Calculations with HSE06@PBE in GPAW 26.7.0 are used to find which of 11 crystals that contain sulfur has a band gap of 1.403 eV. Candidates are taken one by one, and a deviation of up to 0.030 eV is accepted. The structures were relaxed with a different method, PBEsol, before these calculations. The mean atomic mass of every candidate is known beforehand:

```
candidate	mean atomic mass (u)
Mg7CdTe2S6 (P3m1)	45.63
ZnCd2TeS2 (Cm)	80.32
SrSnS3 (Pnma)	60.50
K5AgS3 (P-62m)	44.39
K2PdS2 (Immm)	49.75
Ga2Ag2SeS3 (Fmm2)	66.29
BaZrS3 (Pnma)	64.95
Cd5PbTeSe3S2 (Cm)	99.82
Mg3CdTeS3 (P3m1)	51.14
B2CS (R3m)	16.42
Mg3Zn2CdS6 (P3m1)	42.37
```

Among crystals that contain sulfur, a higher mean atomic mass mostly goes with a smaller band gap, according to earlier results. The search uses this as a guide. Mg3CdTeS3 is calculated first. The result is 1.743 eV. Since the value is too high, Ga2Ag2SeS3 is chosen next for its higher mean atomic mass, 66.29 u. It gives 1.411 eV. This crystal meets the target, which ends the search after two runs.